At which biaxial strain in the (0001) plane does the mean nearest-neighbour distance of SnSeS (P6_3mc) reach 2.6603 Å, within 0.0010 Å? I answer this with PET-OMat-S+D3(BJ) calculations in UPET. Runs are possible at -0.8, 0, +0.8 and +1.6 %, and at no settings outside this list.

My first run is at 0 % and gives 2.6441 Å.

The value so far is too low. Since stretching a crystal usually moves its atoms apart, I moved to +1.6 %, which gave 2.6605 Å. This result is close enough to the target of 2.6603 Å, and I end the search after two runs.